The goal is to find, among 12 crystals that contain tungsten, a crystal whose maximum zone-centre phonon frequency without LO shift is 478 cm⁻¹ to within 30 cm⁻¹. The maximum zone-centre phonon frequency without LO shift was computed with PET-OMat-S+D3(BJ) in UPET, candidate by candidate. Known mean atomic mass for all candidates:

| candidate | structure | mean atomic mass (u) |
|---|---|---|
| WTeS | R3m | 114.50 |
| W3MoTe4Se4 | Pmm2 | 122.81 |
| WSnO5 | C2 | 54.65 |
| WMoTe2Se2 | P-6m2 | 115.49 |
| WMoTeSe3 | Pmn2_1 | 107.38 |
| W2MoSeS5 | Cm | 78.10 |
| WGeO5 | I4mm | 48.07 |
| WMo2Si6 | C222 | 60.47 |
| TiWO5 | I4mm | 44.53 |
| WMoSe2S2 | P3m1 | 83.64 |
| W2Mo2SeS7 | Cm | 71.91 |
| Li2TiWO6 | R3 | 34.16 |

For crystals that contain tungsten, earlier results suggest that those with a higher mean atomic mass mostly have a lower maximum zone-centre phonon frequency without LO shift. That helps narrow down which candidate to try. The first calculation is for WTeS. It gives 398 cm⁻¹. Since the result is below the target, I picked a crystal with a lower mean atomic mass, WMoTeSe3 with 107.38 u, and got 322 cm⁻¹. WMoTeSe3 went in the opposite direction to what the mean atomic mass suggested, so the mean atomic mass is only a rough guide. Since the result is below the target, I picked a crystal with a lower mean atomic mass, WMoSe2S2 with 83.64 u, and got 441 cm⁻¹. Going by a straight line through the last two results, the target sits at roughly 76.26 u in mean atomic mass. Next is W2MoSeS5 (78.10 u), the closest match left, at 433 cm⁻¹. W2MoSeS5 went in the opposite direction to what the mean atomic mass suggested, so the mean atomic mass is only a rough guide. Since the result is below the target, I picked a crystal with a lower mean atomic mass, W2Mo2SeS7 with 71.91 u, and got 458 cm⁻¹. It's within the tolerance, so this is the one. Total: five runs.